We look for the strain along the line at right angles to a shortest lattice vector under uniaxial stress at which WMoS4 (single layer) has an electron affinity of 4.016 eV, within 0.020 eV. All runs use HSEsol in VASP 6.6.1. The crystal structures were relaxed beforehand with PBE. Calculations can be run at 0, +1.5, +3 and +4.5 % and at no other settings.

Run 1 at +4.5 % gives 4.340 eV. Result of the first run: too high, at the end of the range of settings. The search therefore continues on the one remaining side, with +3 %, which gives 4.237 eV.

A linear estimate from the last two runs puts the target near −0.2 %. We run at 0 %, the closest available setting, and get 4.026 eV. This is close enough to the target, and the search ends after three runs.